**Matching a target linear thermal expansion coefficient at 300 K among crystals of space group I4_1/amd**

The aim is to find, among 11 crystals of space group I4_1/amd, one with a linear thermal expansion coefficient at 300 K of 7.98 ×10⁻⁶/K, give or take 0.40 ×10⁻⁶/K. Candidates are calculated one by one with PBEsol in Quantum ESPRESSO 7.5. From previous calculations, the bulk modulus of every candidate is known. The table lists them.

```
candidate	bulk modulus (GPa)
YPO4	147
ScAsO4	156
CaWO4	80
CaSi2	65
SrSi2	59
YAsO4	135
ScPO4	166
ZrCO4	217
ZrSiO4	221
ZrTiO4	201
YTaO4	138
```

The choice is guided by a trend seen earlier for crystals of space group I4_1/amd: those with a higher bulk modulus tend to have a smaller linear thermal expansion coefficient at 300 K. The first candidate is ZrTiO4, with a linear thermal expansion coefficient at 300 K of 2.99 ×10⁻⁶/K. Too low, so the next pick has a lower bulk modulus. That is YAsO4, at 135 GPa, and it comes out at 3.90 ×10⁻⁶/K. Below target. Next is CaSi2, chosen for its lower bulk modulus (65 GPa), and it gives 12.94 ×10⁻⁶/K. Too high, so the next pick has a higher bulk modulus. That is CaWO4, at 80 GPa, and it comes out at 7.72 ×10⁻⁶/K. That is a match, which ends the search after four runs.